# Search among films with (11-20) faces for a specified ionisation energy

Which of 14 films with (11-20) faces has an ionisation energy of 5.26 eV, within 0.08 eV? The ionisation energy is calculated with LDA in SIESTA, one candidate at a time. The table below lists the candidates together with their band gap, as obtained in earlier calculations.

| candidate | crystal structure | film | band gap (eV) |
|---|---|---|---|
| BeGeAs2(11-20) | R3m | 3.8 Å | 0.88 |
| Ba2PCl(11-20) | R-3m | 6.8 Å | 0.45 |
| InAs(11-20) | wurtzite | 4.3 Å | 1.74 |
| GaInSbAs(11-20) | R3m | 4.3 Å | 1.42 |
| VTlC2(11-20) | R3m | 7.0 Å | 0.18 |
| GaInBiSb(11-20) | R3m | 9.1 Å | 0.47 |
| Sc2SeC(11-20) | R3m | 5.6 Å | 0.90 |
| AlGaPN(11-20) | P3m1 | 6.9 Å | 1.64 |
| NaBiF4(11-20) | R-3m | 6.0 Å | 3.56 |
| Ge2SnTe3(11-20) | – | 13 Å, Sn at the surface | 0.19 |
| GaInSb2(11-20) | P3m1 | 6.7 Å | 0.49 |
| Li2S(11-20) | P6_3/mmc | 7.8 Å | 3.26 |
| MgPbTeSe(11-20) | R3m | 6.4 Å | 0.44 |
| CaPbTeS(11-20) | – | 9 Å, S at the surface | 1.45 |

For films with (11-20) faces, a higher ionisation energy has mostly been found together with a larger band gap in earlier results, and candidates are chosen on this basis.

Starting with Ge2SnTe3(11-20), the result is 4.38 eV. As the value lies below the target, GaInSbAs(11-20) is selected, having a larger band gap of 1.42 eV. It gives 5.16 eV. A straight line through the last two results puts the target at a band gap of about 1.58 eV. Of the remaining candidates, AlGaPN(11-20) comes nearest (1.64 eV) and gives 5.29 eV. AlGaPN(11-20) meets the target with 5.29 eV, after three runs.